This protocol describes a search for the biaxial strain in the (001) plane at which the density of LiLaPbP2 (Pmmm) equals 6.25 g/cm³ within 0.01 g/cm³. All runs use PBE in GPAW. In this protocol, the allowed settings are fixed to -2.25, -1.5, -0.75 and 0 %. Intermediate settings cannot be run.

The starting point is 0 %, with a result of 6.21 g/cm³. Known from physics: stretching a crystal usually lowers its density. With the current value too low, the search moves to −0.75 % and obtains 6.27 g/cm³. Result of the search: no setting found. Neighbouring settings −0.75 % and 0 % give values on either side of the target of 6.25 g/cm³, and both are outside the tolerance. Closest setting: −0.75 %, at 6.27 g/cm³. Linear estimate for the target: about −0.50 %.